The aim was to identify which of 14 crystals that contain strontium had a Young's modulus of 88 GPa within 3 GPa. Candidates were calculated one after the other with PET-OMAD-S in UPET. For each candidate, the mean nearest-neighbour distance had been obtained in earlier calculations. These values are shown below.

| candidate | mean nearest-neighbour distance (Å) |
|---|---|
| BaSrPI (R3m) | 3.17 |
| SrCa2 (C2/c) | 3.92 |
| Sr2SeS (P4/mmm) | 3.04 |
| SrHfB4C4 (P4/m) | 1.74 |
| SrMoO4 (I4_1/a) | 1.91 |
| SrAl2H2 (P-3m1) | 1.91 |
| SrHfPt2 (Amm2) | 2.78 |
| SrMg2InSn (I4mm) | 2.99 |
| Sr2CaTe3 (P-3m1) | 3.23 |
| BaSrHgBi2 (P3m1) | 3.21 |
| Sr6SnPbO2 (Fm-3m) | 2.76 |
| Sr2WMoO8 (I-4) | 1.91 |
| Sr3SbN (Pm-3m) | 2.78 |
| Sr2AgCBr (P4/mmm) | 2.59 |

Among crystals that contain strontium, a larger mean nearest-neighbour distance had mostly gone with a lower Young's modulus in earlier results, and this was used to select the next candidate.

First, 73 GPa was obtained for Sr2SeS.

As the result was too low, SrHfPt2 followed, with a smaller mean nearest-neighbour distance of 2.78 Å. It gave 76 GPa.

A linear estimate from the last two results indicated a mean nearest-neighbour distance of about 1.74 Å. The nearest remaining candidate, SrHfB4C4 (1.74 Å), yielded 308 GPa.

The last two results, joined by a straight line, pointed to a mean nearest-neighbour distance of about 2.73 Å. Among those left, Sr6SnPbO2 was closest at 2.76 Å, and it gave 86 GPa.

The search among crystals ended here, as this candidate matched the target within the tolerance.